**Matching a wanted effective hole mass within crystals that contain magnesium**

The effective hole mass of 14 crystals that contain magnesium is to be calculated with HSE06 in VASP, one candidate at a time, until one meets 0.22 mₑ within 0.02 mₑ.

Earlier calculations provide the band gap for every candidate, as summarised below.

```
candidate         structure  band gap (eV)
MgSe            zinc blende            3.6
MgBeCd2Te4             P3m1            2.1
Sr2MgSb2             Cmc2_1            1.4
MgZn2Al3Sb3Te3           Cm            2.2
CaMg2Se3              P-3m1            3.2
SrMg2AsP               P3m1            2.0
Mg2InCuS4             I-42m            2.5
Ca2Mg4Se3S3            P2/c            3.4
MgWN2              P6_3/mmc            1.6
MgSnSbP          I2_12_12_1            1.1
MgZn3Se4              P-4m2            2.6
Mg2AlCuTe4            I-42m            2.5
Mg2GaAgS4             I-42m            3.3
MgCdS2                 P3m1            3.0
```

The choice of candidates was guided by earlier results for crystals that contain magnesium, in which a larger band gap mostly came with a larger effective hole mass.

1. The first candidate is MgBeCd2Te4, whose effective hole mass comes out as 0.36 mₑ.
2. The value exceeds the target, so the next candidate has a smaller band gap. This is SrMg2AsP, with 2.0 eV, and it gives 0.31 mₑ.
3. Since the result lies above the target, we turn to a crystal with a smaller band gap, namely MgWN2 (1.6 eV), which yields 0.36 mₑ.
4. The result for MgWN2 runs against the rule of thumb and away from the target, indicating that the band gap does not fully determine it. The search proceeds. With the result too high, the search moves to Sr2MgSb2, whose band gap of 1.4 eV is smaller, and obtains 0.43 mₑ.
5. With Sr2MgSb2, the result moves away from the target despite the rule of thumb, so the band gap is not the only factor. The search goes on. To bring the result down, we choose a crystal with a smaller band gap, MgSnSbP at 1.1 eV, which gives 0.21 mₑ.

That places it within the tolerance, and the search concludes after five runs.